**The biaxial strain in the (0001) plane required for a prescribed band gap in WMo3S8 (P-6m2)**

This search targets a band gap of 0.593 eV (within 0.008 eV) for WMo3S8 (P-6m2) by varying the biaxial strain in the (0001) plane. All runs use WC in GPAW 26.7.0. The structures used here had been relaxed beforehand with PBE+D3(BJ), a different method. Only the settings -1, 0, +1 and +2 % could be computed, so the answer has to be chosen from among them.

A first calculation at 0 % results in 0.726 eV. The value lies above the target. With only one point I cannot tell the direction, so I try +1 % next and obtain 0.702 eV.

Moving on in the same direction to +2 %, since the last step fell short, I find 0.590 eV. The result agrees with 0.593 eV within the tolerance, which concluded the search. In total I made three runs.

All calculations described above appear in the following table, in the order they were made.

| strain (%) | band gap (eV) |
|---|---|
| 0 | 0.726 |
| 1 | 0.702 |
| 2 | 0.590 |